Step by step: matching a target c-axis Drude plasma energy among crystals of space group R-3m that contain carbon

Among 9 crystals of space group R-3m that contain carbon, we look for one whose c-axis Drude plasma energy comes to 3.01 eV, allowing 0.20 eV either way. We calculate the c-axis Drude plasma energy with PBEsol in the unnamed code, one crystal at a time. The following table gives one value per candidate: its volume per atom, as found in earlier calculations.

```
candidate  volume per atom (Å³)
Zr3C2                      15.3
TiTaC2                     10.4
Zr2CN                      12.3
HfTaC2                     11.5
Ti2AlC                     13.7
TaAlC2                     10.3
ScNbC2                     11.5
Ti2C                       12.8
TaSiC2                      9.7
```

Earlier results for crystals of space group R-3m that contain carbon show that those with a larger volume per atom mostly have a lower c-axis Drude plasma energy. We can use this to guide our choice among the candidates. We start with HfTaC2, whose c-axis Drude plasma energy comes out as 6.46 eV. The result is above the target. Moving to a larger volume per atom leads to Zr3C2, whose volume per atom is 15.3 Å³. The calculation gives 2.06 eV. Too low, so next comes Ti2AlC with a smaller volume per atom of 13.7 Å³, giving 2.02 eV. Here the rule of thumb fails: Ti2AlC takes us away from the target. The volume per atom is a useful guide, but not the only thing that counts. We go on to the next step. Since the value is too low, a crystal with a smaller volume per atom is chosen next. This is Ti2C, with 12.8 Å³, and it gives 2.92 eV. That is within the tolerance, which means we have found the crystal we wanted.